The aim is to find the strain along [0001] under uniaxial stress at which ZnW6SiSe6 (P-6) has a density of 10.004 g/cm³, to within 0.004 g/cm³. Calculations were carried out with PBE in CP2K. Only the following settings can be computed: 0, +0.75, +1.5 and +2.25 %.

The search begins at +2.25 %, where the result is 9.947 g/cm³. So far the value is too low. It is known that stretching a crystal usually lowers its density. The search therefore continues with +0.75 %, and the result is 10.002 g/cm³. This result is close enough to the target, within the stated tolerance, and the search ends at this point.